Using PBE+D3 in VASP, we go through 9 crystals of three elements one by one, looking for a volume per atom of 17.3 Å³ within 0.8 Å³.

The mean atomic mass of each candidate is known beforehand and is shown below.

| candidate | structure | mean atomic mass (u) |
|---|---|---|
| CaHgBi | half-Heusler | 149.9 |
| SiGeSn2 | P-4m2 | 84.5 |
| GaIn2N3 | P-3m1 | 56.9 |
| InAlSb2 | P-4m2 | 96.3 |
| Al3InAs4 | P-43m | 61.9 |
| MgZn2O3 | P6_3mc | 33.8 |
| Li2Mg3Au | P-3m1 | 47.3 |
| Mg3ZnS4 | Cmmm | 33.3 |
| Sr2HgP2 | Ibam | 87.6 |

Among crystals of three elements, a higher mean atomic mass has mostly gone with a larger volume per atom in earlier results. We use that to guide the choice.

1. We start with InAlSb2, which gives a volume per atom of 32.4 Å³.
2. The result is too high, so the next mean atomic mass should be lower. Mg3ZnS4 has 33.3 u. It gives 17.2 Å³.

So this is the one, and no further candidates need checking.